The aim is to find the biaxial strain in the (0001) plane at which Cu (hcp) has a volume per atom of 11.242 Å³, to within 0.020 Å³. Calculations use r2SCAN+rVV10 in VASP. The setting can take the values -1.6, -0.8, 0, +0.8 and +1.6 %, and runs at intermediate settings are not possible.

Starting from 0 %, the calculation returns 11.367 Å³. The value so far is too high. Since stretching a crystal usually gives it more volume, the next run moves to -1.6 %. It gives 11.137 Å³. A linear estimate from the last two runs puts the target near -0.87 %. We run at -0.8 %, the closest available setting, and obtain 11.250 Å³. This is within the tolerance, so the search stops here.